**The biaxial strain in the (001) plane at which V2H (C2/m) reaches a target volume per atom**

For V2H (C2/m), the biaxial strain in the (001) plane is to be found at which the volume per atom comes to 9.46 Å³ ± 0.01 Å³. Each setting is calculated with PET-OMAD-S in UPET. Within this protocol, a run can be made at each of 0, +1, +2 and +3 %, and at no setting outside this list.

The first run, at +1 %, gives 9.38 Å³.

The value so far is too low. Since stretching a crystal usually gives it more volume, the next run moves to +3 %, which gives 9.55 Å³.

A linear estimate from the last two points puts the target near +1.9 %, so the run is made at +2 %, the closest setting available, and gives 9.46 Å³.

The result lies close enough to the target of 9.46 Å³, and the search stops after three runs.

To close the protocol, the runs are listed below in the same order in which they were made.

```
strain (%)	volume per atom (Å³)
1	9.38
3	9.55
2	9.46
```